Crystals of three elements screened by band gap

Calculations with HSE06@PBE in GPAW are used to find which of 8 crystals of three elements has a band gap of 2.38 eV. Candidates are taken one by one, and a deviation of up to 0.03 eV is accepted. The crystal structures were relaxed beforehand with PBEsol. The candidates and their known mean atomic masses are as follows.

```
candidate  structure  mean atomic mass (u)
Al5In3P8          Cm                    45
Al3AsP2         P3m1                    36
Al4AsP3         P3m1                    34
K3MoF6         Fm-3m                    33
Al2B3As5          Cm                    46
Ge3Sn3N8        R-3m                    49
MgPbS2         P-4m2                    74
CsPbBr3       I4/mcm                   116
```

For crystals of three elements, earlier results show that the band gap is mostly smaller where the mean atomic mass is higher. This helps in choosing which candidate to try. The first candidate is Ge3Sn3N8. Its band gap comes out as 1.60 eV. Since the value is too low, Al4AsP3 is chosen next for its lower mean atomic mass, 34 u. It gives 2.37 eV. This is the crystal the search was aiming for.